Calculations with AM05 in VASP are used to establish the biaxial strain in the (001) plane that gives KNbO3 (cubic perovskite) a density of 4.56 g/cm³, to within 0.01 g/cm³. Calculations are available only at the settings 0, +0.75, +1.5 and +2.25 %.

The first run, at 0 %, gives 4.71 g/cm³.

A value that is too high has been obtained up to this point. Given that stretching a crystal usually lowers its density, the next run is made at +0.75 %. The result is 4.65 g/cm³.

The last step went in the right direction but not far enough, so +2.25 % is tried next. It gives 4.54 g/cm³.

The results at +0.75 % and +2.25 % bracket the target. The next run, at +1.5 %, yields 4.59 g/cm³.

Between the neighbouring settings +1.5 % and +2.25 % no further setting is available, and the target of 4.56 g/cm³ falls between their results. Neither result is within the tolerance. The best approximation is 4.54 g/cm³, obtained at +2.25 %. By interpolation along a straight line, the target would be reached at about +1.95 %.